The question is at which biaxial strain in the (001) plane the density of Sn2Pb2Te2SeS (Pm) reaches 6.79 g/cm³, within 0.01 g/cm³. We answer it with PBE calculations in VASP 6.6.1. The settings we can actually compute are -1, -0.5, 0, +0.5 and +1 %, and no others.

We start at 0 % and get 6.82 g/cm³. The value so far is too high. Since stretching a crystal usually lowers its density, the next setting to try is +0.5 %, and it gives 6.79 g/cm³. That is inside the tolerance. No further runs are needed.